**A step-by-step search among crystals of space group P2_1/c for a target band gap**

The target is a band gap of 1.65 eV, with a tolerance of 0.20 eV. There are 9 crystals of space group P2_1/c to choose from. We calculate them one at a time, with r2SCAN+rVV10 in VASP 6.6.1. The crystal structures were relaxed before these calculations. This was done with another method, PBEsol. Here are the candidates with their mean atomic mass. These values are known in advance.

| candidate | mean atomic mass (u) |
|---|---|
| WO3 | 58 |
| CaLa2HfO6 | 59 |
| TaSeN | 91 |
| La2Se2O | 90 |
| CsInSe3 | 97 |
| NbNO | 41 |
| SnSe2O6 | 41 |
| PdPtTe4 | 135 |
| IrBi2 | 203 |

Earlier results for crystals of space group P2_1/c show a trend. Those with a higher mean atomic mass mostly have a smaller band gap. We use this to guide our choice.

We start with SnSe2O6. The calculation gives 3.85 eV.

The target is lower than this. We move to a crystal with a higher mean atomic mass. That is CsInSe3, at 97 u. The result is 1.75 eV.

That is a match. The crystal meets the target of 1.65 eV, and the search ends after two runs.